Which of the crystals of four elements has the wanted effective hole mass?

This section looks for a crystal among 13 crystals of four elements whose effective hole mass is 1.799 mₑ, give or take 0.040 mₑ. Candidates are calculated one by one with PBEsol+D3(BJ) in GPAW. The crystal structures had been relaxed beforehand with PBEsol. The band gap of every candidate is already known from earlier calculations. The table below collects these values.

| candidate | structure | band gap (eV) |
|---|---|---|
| MgBeCd2Te4 | P3m1 | 1.19 |
| MgZnCdTe3 | P3m1 | 0.98 |
| RbNaLi2O2 | Pmn2_1 | 1.63 |
| AlGa2AsP2 | Imm2 | 1.38 |
| Al2GaAs2P | P3m1 | 1.17 |
| MgZn2CdS4 | P3m1 | 1.58 |
| Ga6SbAsP4 | Cm | 0.80 |
| NaLaMg4Sb4 | P2/m | 0.52 |
| AlGa2In2P5 | Cm | 1.41 |
| Al2GaSb2As | Imm2 | 0.52 |
| NaLaMg4P4 | P2/m | 0.92 |
| CaBeSeS | P3m1 | 1.51 |
| Ga2InAsP2 | Imm2 | 0.72 |

The choice is guided by earlier results for crystals of four elements: those whose band gap is larger mostly have an effective hole mass that is larger.

The search opens with AlGa2In2P5, and its effective hole mass is 0.219 mₑ. That is too low, so we turn to a crystal with a larger band gap: RbNaLi2O2, whose band gap is 1.63 eV. It gives 1.792 mₑ. It therefore matches the target of 1.799 mₑ, and the search is complete.